The aim of this search is to find which of 16 crystals that contain hafnium has a volume per atom of 23.46 Å³, within 0.60 Å³. The volume per atom is calculated with PET-OMat-S+D3(BJ) in UPET 0.3.1 for one candidate at a time.

Each candidate's mean atomic mass is known from the outset and is listed below.

```json
[
  {"candidate": "Hf3Si3As8 (C2)", "mean atomic mass (u)": 87.1},
  {"candidate": "Hf2TiSnS8 (Cm)", "mean atomic mass (u)": 65.0},
  {"candidate": "Hf2CN4 (P-3m1)", "mean atomic mass (u)": 60.7},
  {"candidate": "HfSeS (P3m1)", "mean atomic mass (u)": 96.5},
  {"candidate": "Zr2HfTiO8 (Cm)", "mean atomic mass (u)": 44.7},
  {"candidate": "HfSiGeN4 (Cm)", "mean atomic mass (u)": 47.9},
  {"candidate": "HfO2 (fluorite)", "mean atomic mass (u)": 70.2},
  {"candidate": "ZrHf3O8 (P-42m)", "mean atomic mass (u)": 62.9},
  {"candidate": "HfSi5N8 (I-4)", "mean atomic mass (u)": 30.8},
  {"candidate": "HfNiSn (half-Heusler)", "mean atomic mass (u)": 118.6},
  {"candidate": "Cs2HfCl6 (Fm-3m)", "mean atomic mass (u)": 73.0},
  {"candidate": "Hf2Se3S (Cm)", "mean atomic mass (u)": 104.3},
  {"candidate": "HfSn3Se8 (P-3m1)", "mean atomic mass (u)": 97.2},
  {"candidate": "BaSrHf2O6 (P4/mmm)", "mean atomic mass (u)": 67.8},
  {"candidate": "HfSnS4 (P-3m1)", "mean atomic mass (u)": 70.9},
  {"candidate": "HfS3 (P2_1/m)", "mean atomic mass (u)": 68.7}
]
```

Earlier results suggest a useful rule for crystals that contain hafnium: where the mean atomic mass is higher, the volume per atom is mostly larger as well. The search followed this rule in choosing candidates.

For Zr2HfTiO8, the first candidate, the volume per atom is 13.57 Å³. As this is below the target, the next candidate is Hf3Si3As8, whose mean atomic mass of 87.1 u is higher. Its calculation yields 21.68 Å³. A linear estimate from the two most recent results places the target near a mean atomic mass of 96.4 u. Among the crystals left, HfSeS, with 96.5 u, is closest and yields 22.95 Å³. The result agrees with the target of 23.46 Å³ within the tolerance, and the search among the crystals ends here.